## Looking through crystals that contain scandium for the target longitudinal speed of sound

Goal: find which of 11 crystals that contain scandium has a longitudinal speed of sound of 6.864 km/s, within 0.100 km/s. We calculate the longitudinal speed of sound one candidate at a time with MACE-MPA-0 in MACE 0.3.16.

We already have the mean atomic mass of each candidate, listed here:

```
candidate	structure	mean atomic mass (u)
YScGa2O6	R3	36.93
ScAlGa2O6	R3	30.74
Sc2AlGa	Cmmm	46.65
YSc2Ga2N5	R3m	38.83
ScAl2InO6	R32	30.97
Sc2AlBiO6	R32	42.19
ScAlGa2N4	R3m	33.43
ScAgSO	P3m1	50.22
ScAlSi2O7	C2	21.83
Sc2ZrAs2Se2	Pmmm	69.85
Sc2AsPO8	I-4m2	26.98
```

Within crystals that contain scandium, earlier results show that a higher mean atomic mass mostly means a lower longitudinal speed of sound. The search relies on this rule for these crystals only.

The calculation for Sc2AlBiO6, our first pick, gives 5.757 km/s. Since the value is too low, we try ScAl2InO6, which has a lower mean atomic mass (30.97 u). Result: 8.014 km/s. The linear estimate from the last two results points to a mean atomic mass near 36.69 u. The closest remaining candidate is YScGa2O6, at 36.93 u. Result: 6.897 km/s. The result meets the target of 6.864 km/s, so this crystal is the answer.